The task is to find which of 12 crystals of space group P3m1 reaches an elastic constant C11 of 333.4 GPa ±20.0 GPa. Candidates are run one by one with MACE-MPA-0 in MACE 0.3.16.

The mean nearest-neighbour distance of every candidate is already known from previous calculations:

\begin{tabular}{lr}
\hline
candidate & mean nearest-neighbour distance (Å) \\
\hline
CuAg2Sn & 2.77 \\
AlGa2In3Sb6 & 2.74 \\
Si5Pb & 2.42 \\
Ti2TaCN2 & 2.18 \\
BaGaGeH & 2.18 \\
Si11C & 2.26 \\
GaIn2Sb2As & 2.70 \\
Al2Ga4SbAs5 & 2.50 \\
Hg2SiGeN4 & 1.93 \\
HfMoC & 2.18 \\
CoIrRu & 2.59 \\
Si3PbC4 & 1.95 \\
\hline
\end{tabular}

Earlier results for crystals of space group P3m1 show that a larger mean nearest-neighbour distance mostly goes with a lower elastic constant C11, which guides the choice here. I started with Si11C. Its elastic constant C11 comes out as 155.2 GPa. As the value fell short of the target, Si3PbC4, whose mean nearest-neighbour distance is smaller at 1.95 Å, was calculated next and gave 333.3 GPa. So this one matches 333.4 GPa, and the search ends here.